At which biaxial strain in the (001) plane does GaSb (zinc blende) have a density of 5.577 g/cm³, within 0.008 g/cm³? To be answered by PBEsol calculations in Quantum ESPRESSO 7.5. Runs are available only at -2.4, -1.6, -0.8 and 0 %.

The first calculation, at −2.4 %, gives 5.737 g/cm³. −1.6 % was chosen next because stretching a crystal usually lowers its density and the value so far is too high. It gives 5.687 g/cm³.

From a linear fit to the last two runs, target near +0.16 %. Closest setting 0 % gives 5.581 g/cm³. The result is close enough to 5.577 g/cm³. Search ends.